Finding the pressure at which TlBiS2 (R-3m) reaches a given Young's modulus

We seek the pressure at which TlBiS2 (R-3m) has a Young's modulus of 68.9 GPa. A deviation of 0.9 GPa is accepted. The Young's modulus is calculated with PET-OMAD-S, using UPET. The choice of setting is limited. A run can be made at 0, 2, 4 and 6 GPa only.

A first calculation at 0 GPa yields 55.8 GPa. The value from the first run is too low. That run used the outermost setting, so nothing lies further in that direction. We therefore turn to 2 GPa, and obtain 61.8 GPa.

The last two runs define a straight line. It meets the target at roughly 4.4 GPa. The closest setting available is 4 GPa, with a result of 68.4 GPa. The result is close enough to 68.9 GPa. The search is complete after three runs.